This memo describes a search for the pressure at which MoN (NiAs type) has a mean nearest-neighbour distance of 2.163 Å, within 0.001 Å. Each run is a calculation with r2SCAN+rVV10 in the unnamed code. The available settings are limited to 0, 2.5, 5, 7.5 and 10 GPa, and no runs are possible between or beyond them.

At 0 GPa, the first calculation gives 2.167 Å. The value so far is too high. Since pressure usually brings the atoms closer together, the next run moves to 5 GPa, which gives 2.159 Å. From the last two runs, a linear estimate places the target near 2.5 GPa. The run at 2.5 GPa, the nearest available setting, gives 2.163 Å. That result is close enough to 2.163 Å, and the search stops.